### Search over pressure for a target volume per atom in TiCu2PbO4 (I-4m2)

At what pressure does the volume per atom of TiCu2PbO4 (I-4m2) come to 12.221 Å³, within 0.080 Å³? To answer this, we ran calculations with PBE in GPAW 26.7.0 at a sequence of settings. Only the settings 0, 5, 10 and 20 GPa were available for runs, and no values between them have been computed.

We began at 0 GPa and obtained 13.207 Å³.

Since pressure lowers the volume per atom, and the value found so far was too high, the search shifted to 10 GPa, where the result was 12.246 Å³.

That is close enough to the target of 12.221 Å³, and no further runs were needed.